We look for the strain along [100] under uniaxial stress that brings the volume per atom of CdAg2Sn (Pm) to 19.607 Å³, with a tolerance of 0.009 Å³, using PBEsol calculations in VASP. Calculations can only be run at the following settings: -1.5, 0, +1.5 and +3 %.

At 0 %, the first calculation gives 19.479 Å³.

The value so far is too low. Since stretching a crystal usually gives it more volume, the next setting should be +3 %, which gives 19.602 Å³. That is within the tolerance, so the search finishes after two runs.